### Which biaxial strain in the (001) plane gives Al5GaAs6 (Pmm2) the wanted minimum direct gap

The goal is the biaxial strain in the (001) plane at which Al5GaAs6 (Pmm2) has a minimum direct gap of 1.485 eV, to within 0.006 eV. Runs use LDA in CP2K. Runs are only possible at the settings -1.2, 0, +1.2 and +2.4 %.

The first run, at 0 %, gives 1.471 eV. The result lies below the target. To find the direction, a second run at +2.4 % follows, giving 1.226 eV. The result moved away from the target, and the next run goes the other way, to -1.2 %. It gives 1.486 eV. This is within the tolerance, so the search ends.